We determine at what biaxial strain in the (001) plane the mean nearest-neighbour distance of SiGeO4 (Cmmm) comes to 1.786 Å within a tolerance of 0.002 Å. The calculations are carried out with WC in GPAW. Runs are available at -3, -1.5, 0, +1.5 and +3 % and at no other setting.

We begin at 0 %, where the calculation yields 1.815 Å. As the current result is too high and stretching a crystal usually moves its atoms apart, the search continues on the side this indicates, with -1.5 %. That run gives 1.800 Å. The linear estimate from the last two runs places the target at roughly -2.9 %, so the next run is made at -3 %, the nearest setting available. It gives 1.785 Å. The target of 1.786 Å is thus met within the tolerance, which concludes the search.